**Finding the biaxial strain in its plane that gives BiSbS3 (single layer) the wanted film height**

In this exercise, the biaxial strain in its plane is varied until the film height of BiSbS3 (single layer) lies within 0.010 Å of 6.591 Å. The film height is calculated with MACE-MPA-0 in MACE. Keep in mind that calculations are possible at -1.6, -0.8, 0, +0.8 and +1.6 % only.

A first calculation at -1.6 % yields 6.656 Å. Since the starting setting was an extreme one and its result came out too high, the search can only move in one direction. Trying -0.8 % gives 6.586 Å. With this, the result is within the tolerance and we stop after two runs.